The task is to find which of 9 crystals of space group Cm has a band gap of 4.557 eV, within 0.100 eV. For this, the band gap of one candidate after another is calculated with G0W0@PBE, using VASP 6.6.1. Before these calculations, the crystal structures had been relaxed with r2SCAN.

The following table lists the mean atomic mass of each candidate, which is already known.

\begin{tabular}{lr}
\hline
candidate & mean atomic mass (u) \\
\hline
Mg2ZnCdSeS3 & 50 \\
HfGa2MoO8 & 45 \\
Al6SbAs3P2 & 48 \\
Mg2SiSnO6 & 29 \\
Ga2In2AsP3 & 67 \\
MgZrS3 & 42 \\
Hf2GeSnO8 & 56 \\
Al5GaSb2P4 & 48 \\
AlIn3SbAsP2 & 79 \\
\hline
\end{tabular}

The choice of candidates can be guided by earlier results for crystals of space group Cm. In those, the band gap was mostly smaller when the mean atomic mass was higher.

The first candidate is AlIn3SbAsP2, for which a band gap of 0.615 eV is obtained. A lower mean atomic mass should bring the value up, so HfGa2MoO8 is chosen, with 45 u. Its result is 3.403 eV. The next candidate is chosen with a straight line through the last two results, which meets the target at a mean atomic mass of about 31 u. This is closest to Mg2SiSnO6 (29 u), which gives 4.529 eV. This crystal is therefore the one that was looked for, and the search is complete.